Among 13 crystals that contain niobium, we search for one with a density of states near the Fermi level of 0.789 states/eV per atom, within 0.030 states/eV per atom. Candidates are calculated one at a time with PBEsol in GPAW 26.7.0. Earlier calculations provide the mean nearest-neighbour distances below for the candidates.

| candidate | mean nearest-neighbour distance (Å) |
|---|---|
| NbWSi3C5 (P3m1) | 1.9289 |
| TaNb (Cmmm) | 2.8380 |
| Nb2AgRu (P4/mmm) | 2.7438 |
| TaNbC2 (R-3m) | 2.2179 |
| Ta2NbPN2 (Pm) | 2.1389 |
| Nb2GaRh (Pmmm) | 2.6883 |
| ScNbSiGe (Pmc2_1) | 2.5674 |
| NbSnO3 (cubic perovskite) | 2.1744 |
| NbVCN (P3m1) | 2.1285 |
| NbCu (WC type) | 2.7261 |
| NbAg (WC type) | 2.8113 |
| TaNbW2 (C2/m) | 2.7713 |
| NbMo (Cmmm) | 2.7509 |

In crystals that contain niobium, earlier results link a larger mean nearest-neighbour distance mostly to a higher density of states near the Fermi level. This trend guides which candidate comes next.

First, NbVCN is calculated: 0.657 states/eV per atom. Since the value falls short of the target, TaNbC2 follows, with a larger mean nearest-neighbour distance (2.2179 Å) and a result of 0.340 states/eV per atom. The result for TaNbC2 moved away from the target, against the rule of thumb, so the mean nearest-neighbour distance does not decide alone. The search continues. To raise the result, Nb2GaRh is chosen for its larger mean nearest-neighbour distance of 2.6883 Å. It gives 0.605 states/eV per atom. Too low, so we move to a larger mean nearest-neighbour distance: TaNb, with 2.8380 Å, gives 1.380 states/eV per atom. Linear estimation from the last two results suggests a mean nearest-neighbour distance near 2.7238 Å. Among the remaining crystals, NbCu with 2.7261 Å is closest and gives 0.785 states/eV per atom. The result is within tolerance, and the search ends with this crystal after five runs.